Here the task is to tune the biaxial strain in the (001) plane until the volume per atom of ScGa3O6 (Cm) is 11.9 Å³, within 0.1 Å³. The runs are done with PET-OMat-S+D3(BJ) in UPET. You can only run the calculation at the following settings: 0, +1, +2 and +3 %.

The first run, at +2 %, gives 11.7 Å³. We move to +3 %, since the value so far is too low and stretching a crystal usually gives it more volume. This run gives 11.9 Å³. The result is within the tolerance, and the search is finished after two runs.